The search covers 13 crystals that contain iron. Target: a mean nearest-neighbour distance of 2.49 Å, within 0.03 Å. Each candidate is calculated in turn, with MACE-MPA-0 in MACE 0.3.16.

The mean atomic mass of all candidates is already at hand:

| candidate | structure | mean atomic mass (u) |
|---|---|---|
| FeNiAu2 | P4/mmm | 127.1 |
| Ga3Fe3N4Cl4 | Imm2 | 41.0 |
| FeIr3Sn4 | R3 | 138.4 |
| HfFe6Ge6 | P6/mmm | 73.0 |
| La4Mn2FeCoSn4 | I-42m | 104.6 |
| K2NaFeF6 | Fm-3m | 27.1 |
| FeNiSi2O6 | R-3 | 26.7 |
| Fe4Ni3Pt | Cmmm | 74.3 |
| V2FeMo | Heusler | 63.4 |
| FePdB2 | Pmn2_1 | 46.0 |
| Fe2Co2Pt | R3m | 84.9 |
| FeCoB2 | Amm2 | 34.1 |
| FeRu | P4/nmm | 78.5 |

Earlier results for crystals that contain iron show a trend. Those with a higher mean atomic mass mostly have a larger mean nearest-neighbour distance. This guides the choice.

1. The opening candidate, FeCoB2, yields 1.97 Å.
2. Too low. Fe2Co2Pt, with a higher mean atomic mass of 84.9 u, comes next. It yields 2.54 Å.
3. A straight line through the last two results points to a mean atomic mass of roughly 80.4 u. Among those left, FeRu is nearest with 78.5 u. Its result is 2.54 Å.
4. The result exceeds the target. So the search moves to a lower mean atomic mass, picking HfFe6Ge6 (73.0 u). The result is 2.51 Å.

The result matches 2.49 Å. This crystal is the answer.